We are looking for a crystal with an elastic constant C13 of 89 GPa, give or take 5 GPa, among 16 crystals of four elements. Each candidate is calculated in turn with PET-OMat-S, using UPET. The mean nearest-neighbour distance of each candidate is known from earlier calculations:

```
candidate,structure,mean nearest-neighbour distance (Å)
Nb2Cr2CN,P4mm,2.041
Ni4CuAgSn2,R-3m,2.565
ZrCo6Ge5Sn,P-6m2,2.475
LaCoAgSi2,I-4m2,2.614
Li2ZrMoO6,R3,1.952
LaScAl2O6,P-3m1,1.946
Ni4Pd3SiGe4,I4mm,2.434
TiAlCoCu,P4mm,2.521
Al2InSbP2,I-4m2,2.495
TaSnPbC,P3m1,2.328
Rb2InAuI6,P4/mmm,3.168
MnFe2Ni12Pd,R-3m,2.502
Na4Mg2CS2,P4/mmm,2.606
MgCdNi4O8,I-4m2,1.944
TiCrCN,R3m,2.065
Mn6PtIrN2,P4/mmm,2.097
```

Earlier results for crystals of four elements show that those with a larger mean nearest-neighbour distance mostly have a lower elastic constant C13, which guides the choice here. A first run on Rb2InAuI6 returns an elastic constant C13 of 12 GPa. That is too low, so a crystal with a smaller mean nearest-neighbour distance is next: Ni4CuAgSn2, whose mean nearest-neighbour distance is 2.565 Å. It gives 89 GPa. This crystal is the one sought, and the search ends.